Matching a set volume per atom within a group of crystals of three elements

Which of 12 crystals of three elements has a volume per atom of 10.4 Å³, within 0.7 Å³? The volume per atom is calculated for one candidate at a time, with PET-OMat-S in UPET. The table lists the candidates with their known mean atomic mass.

| candidate | structure | mean atomic mass (u) |
|---|---|---|
| In2Ni3Sn2 | C2/m | 91.9 |
| NaBiO3 | R-3 | 56.0 |
| V3CrO8 | C2/m | 27.7 |
| V3CrTe6 | R-3 | 97.0 |
| ScTaRu2 | Heusler | 107.0 |
| TiSnS4 | Cmmm | 49.1 |
| TaMnB2 | Amm2 | 64.4 |
| Fe2CoPt | Pmm2 | 91.4 |
| CoRhRu | Imm2 | 87.6 |
| In5As4P | Cm | 90.5 |
| ZnHgSe2 | P-4m2 | 106.0 |
| NiCu9Pt2 | Cmmm | 85.1 |

In crystals of three elements, the mean atomic mass and the volume per atom mostly rise together, as earlier results show. Those with a higher mean atomic mass thus tend to have a larger volume per atom. This guided the search.

First, ZnHgSe2 is tried. It gives a volume per atom of 27.0 Å³. This is too high. A crystal with a lower mean atomic mass is next. This is TiSnS4, with a mean atomic mass of 49.1 u. It gives 21.9 Å³. The result is above the target. So the next candidate has a lower mean atomic mass: V3CrO8, at 27.7 u. It gives 10.3 Å³. This is the crystal that was looked for. No further crystals were checked.